Calculations with r2SCAN in VASP 6.6.1 are used to find the biaxial strain in the (001) plane that brings the mean nearest-neighbour distance of TiTaRu2 (P4/mmm) to 2.690 Å within 0.001 Å. Only the following settings can be evaluated: -1, -0.5, 0, +0.5 and +1 %.

The starting point is 0 %. The result there is 2.681 Å. At this stage the result is too low. It is known that stretching a crystal usually moves its atoms apart. The search therefore moves to +1 %, where the value is 2.690 Å. The result agrees with the target of 2.690 Å within the tolerance, so no further runs are needed.